**Selection of a crystal by band gap from crystals of space group Pmn2_1 that contain sulfur**

Target: a band gap of 0.808 eV, within 0.050 eV. Candidates: 8 crystals of space group Pmn2_1 that contain sulfur. Method: rev-vdW-DF2 in CP2K 2026.2, one candidate per run.

The table lists the volume per atom of every candidate, taken from earlier calculations.

| candidate | volume per atom (Å³) |
|---|---|
| SrSiS2F2 | 20.19 |
| CdSe4S | 32.02 |
| Ge2SeS | 22.82 |
| PbSe4S | 27.26 |
| SiSnS2F2 | 20.87 |
| CaSe4S | 33.42 |
| WSnS4 | 21.95 |
| Mo2SeS3 | 18.87 |

The search is guided by earlier results for crystals of space group Pmn2_1 that contain sulfur, in which a larger volume per atom mostly came with a smaller band gap.

The calculation for WSnS4 comes first and yields 0.000 eV. This is too low, so the next candidate has a smaller volume per atom: Mo2SeS3, with 18.87 Å³. It gives 0.832 eV. With this result inside the tolerance, the crystal is identified and the search is complete after two runs.